**Search for the pressure that sets the volume per atom of SiSnPbC (P3m1)**

We determine, with rev-vdW-DF2 calculations in Quantum ESPRESSO, the pressure that brings the volume per atom of SiSnPbC (P3m1) to 20.88 Å³ within 0.03 Å³. Calculations are available only at 0, 0.5, 1 and 2 GPa.

We start at 0.5 GPa, which gives 20.81 Å³. It is known that pressure lowers the volume per atom. With the value so far too low, the search moves to 0 GPa, which yields 20.97 Å³. None of the available settings gives a result within the tolerance. The target 20.88 Å³ lies between the results of the neighbours 0 GPa and 0.5 GPa. The closer one is 0.5 GPa, at 20.81 Å³. A linear estimate places the target at about 0.28 GPa.